The aim is to find the pressure that brings the lattice parameter a of Al2Ga2P3N (R3m) to 3.6808 Å, within 0.0040 Å. This is done by a sequence of calculations with PBEsol in VASP. The settings open to calculation are restricted to 0, 1.5, 3 and 6 GPa.

The first run, at 0 GPa, gives 3.7027 Å.

The value obtained so far is too high. Since pressure usually shortens the lattice parameters, the next run is made at 1.5 GPa, which gives 3.6818 Å. The deviation from the target of 3.6808 Å is within the tolerance, so the search stops here, after two runs in all.